Question: which of 11 point defects in crystals that contain arsenic has a change in volume per atom of 2.773 %, within 0.200 %? Method: PBE in SIESTA, one candidate per run.

The table lists the distance to the site's neighbours of each candidate, taken from earlier calculations.

| candidate | crystal structure | defect | mean distance to neighbours (Å) |
|---|---|---|---|
| Ga2In3As5 | I-4m2 | 20% Te | 2.9588 |
| Rb2Ca2SbAs | P4mm | 12.5% Ba, +1.5% biaxial strain in the (001) plane | 4.0762 |
| GaInAsN | Pmm2 | 12.5% Si, −2% biaxial strain in the (100) plane | 2.4409 |
| AlGaAsN | P3m1 | 11.1% C | 1.9856 |
| GaIn2SbAs2 | P3m1 | 12.5% Sn | 2.7323 |
| In5AsP4 | I-4m2 | 10% Cd | 2.5925 |
| GaIn2As3 | I-4m2 | 25% Sn | 2.7258 |
| LaZn2AlAs | P4/nmm | 25% Cd | 2.6913 |
| Ga4As3P | Cm | 6.25% Si | 2.4357 |
| Ga3Sb2As | P3m1 | Ge-doped, cell of 24 atoms | 2.5189 |
| BaAgAs | P6_3/mmc | Si-doped, cell of 24 atoms | 2.5730 |

For point defects in crystals that contain arsenic, the distance to the site's neighbours and the change in volume per atom mostly rise together. Earlier results show this. The choice of the next candidate follows it.

The first candidate is In5AsP4 with 10% Cd. Its change in volume per atom comes out at -0.350 %. Below the target. The search turns to Ga2In3As5 with 20% Te, whose distance to the site's neighbours is 2.9588 Å, a larger value. Its result is 8.894 %. A linear estimate from the last two results gives a distance to the site's neighbours of about 2.7163 Å. The closest remaining candidate is GaIn2As3 with 25% Sn, at 2.7258 Å. The result is 2.789 %. The crystal meets the target. No further candidates are needed.